Determination of the strain along [0001] under uniaxial stress that yields a prescribed mean nearest-neighbour distance in ZnCdSe2 (P3m1)

A sequence of runs with Stillinger-Weber in LAMMPS 22 Jul 2025 is carried out to identify the strain along [0001] under uniaxial stress at which the mean nearest-neighbour distance of ZnCdSe2 (P3m1) equals 2.498 Å within 0.001 Å. The settings considered here are restricted to 0, +0.5, +1 and +1.5 %.

The search is begun at 0 %, where 2.494 Å is found. It is known that stretching a crystal usually moves its atoms apart. With the current value too low, the calculation was therefore repeated at +0.5 %, which yielded 2.498 Å. This lies within the tolerance, and the search was concluded after two runs.